This section follows a search through 10 crystals that contain aluminium for a band gap of 0.69 eV, with a tolerance of 0.10 eV, where each candidate was calculated in turn with PBE in SIESTA. Each structure entered these calculations after a prior relaxation with PBEsol. For every candidate, the table below gives the mean atomic mass, which was known beforehand.

```
candidate,structure,mean atomic mass (u)
AlIr2W,P4/mmm,148.8
TiAlBi2O6,Fm-3m,58.9
Al2Au,I4/mcm,83.6
AlPO4,P3_221,20.3
TaAlGa2,I-4m2,86.8
Sc3AlO6,Pm,25.8
ScAlGa4In2O12,P1,38.6
Hf3Nb2Al3,P6_3/mcm,100.3
AlIn4As3P2,C2,77.3
GaAlN2,R3m,31.2
```

Earlier results for crystals that contain aluminium show that those with a higher mean atomic mass mostly have a smaller band gap, and this guided the choice of candidates. The search begins with Hf3Nb2Al3, which gives a band gap of 0.00 eV. Being too low, the result leads to TaAlGa2, a candidate with a lower mean atomic mass of 86.8 u. Its calculation gives 0.00 eV. Since the result lies below the target, the next candidate has a lower mean atomic mass. It is AlIn4As3P2, at 77.3 u, and it gives 0.64 eV. This is the crystal that was sought, and the search ends here.